The aim is to find which of 15 films with (0001) faces has a surface energy of 0.50 J/m², within 0.10 J/m². The surface energy is calculated for one candidate at a time with LDA in CP2K 2026.2.

For each candidate, the mean nearest-neighbour distance has been determined in earlier calculations:

| candidate | crystal structure | film | mean nearest-neighbour distance (Å) |
|---|---|---|---|
| In(0001) | P6_3/mmc | 8.1 Å | 3.2404 |
| Y2O3(0001) | R-3c | 5.0 Å | 2.0784 |
| Ni3Sn(0001) | P6_3/mmc | 8.4 Å | 2.4740 |
| Si3N4(0001) | P6_3/m | 5.8 Å | 1.6483 |
| MgSnO3(0001) | R-3 | 18.8 Å | 2.0001 |
| Ge3N4(0001) | P6_3/m | 4.6 Å | 1.7560 |
| Te(0001) | P3_121 | 4.0 Å | 2.6009 |
| Y(0001) | hcp | 8.4 Å | 3.3875 |
| Sb(0001) | R-3m | 7.4 Å | 2.9020 |
| Ga2O3(0001) | R-3c | 9.0 Å | 1.8709 |
| VSi2(0001) | P6_222 | 4.2 Å | 2.4139 |
| AlCoO3(0001) | R-3 | 8.6 Å | 1.7975 |
| B6P(0001) | R-3m | 7.9 Å | 1.7121 |
| Al2S3(0001) | R-3c | 5.4 Å | 2.2199 |
| Al(0001) | P6_3/mmc | 7.1 Å | 2.7898 |

Earlier results for films with (0001) faces show that a larger mean nearest-neighbour distance mostly goes with a lower surface energy. This tendency guided the choice of candidates.

For the first candidate, Y2O3(0001), the surface energy comes out as 1.66 J/m².

The result lies above the target, so Al(0001), whose mean nearest-neighbour distance is larger at 2.7898 Å, is calculated next. It yields 0.94 J/m².

A linear estimate based on the two most recent results suggests a mean nearest-neighbour distance near 3.2245 Å. Calculated next is In(0001), the nearest remaining at 3.2404 Å, giving 0.44 J/m².

As the result lies within the tolerance, the search ended with this crystal.